This section describes a search among 14 crystals of space group Imm2 for one whose band gap equals 1.96 eV, within 0.20 eV. Each candidate is calculated individually with PBE0@PBE in GPAW. Prior to these calculations, all structures were relaxed with r2SCAN.

The table below gives the known mean atomic mass of every candidate.

| candidate | mean atomic mass (u) |
|---|---|
| GaIn2AsP2 | 72.71 |
| AlIn2Sb3 | 103.65 |
| NaLaZr2O6 | 44.03 |
| Al2BAsP2 | 33.61 |
| B3As2P | 35.54 |
| B3As2N | 32.71 |
| Ga2BP3 | 40.53 |
| Al2Ga3Sb5 | 87.19 |
| BaSrZr2O6 | 50.34 |
| AlGa4As5 | 68.05 |
| ZnSiO3 | 28.29 |
| Zr2Pb4Sb2O13 | 69.66 |
| Si3Ge3N8 | 29.59 |
| Cd2HgTe2S | 118.78 |

Among crystals of space group Imm2, a higher mean atomic mass has mostly been found together with a smaller band gap in earlier results, and the search is directed accordingly.

Starting with Cd2HgTe2S, the result obtained is 1.46 eV. The value lies below the target. The search therefore moves to AlIn2Sb3, whose mean atomic mass of 103.65 u is lower, and obtains 1.32 eV. For AlIn2Sb3, the value departs from the target rather than approaching it. This indicates that other factors besides the mean atomic mass play a role. The search goes on. Being below the target, this result points to a crystal with a lower mean atomic mass. Al2Ga3Sb5, whose mean atomic mass is 87.19 u, gives 1.67 eV. Fitting a straight line to the last two points gives a mean atomic mass of roughly 73.55 u for the target. Among the candidates left, GaIn2AsP2, with 72.71 u, is closest. Its result is 1.83 eV. With this result the search is complete after four runs. The crystal matches 1.96 eV within the tolerance.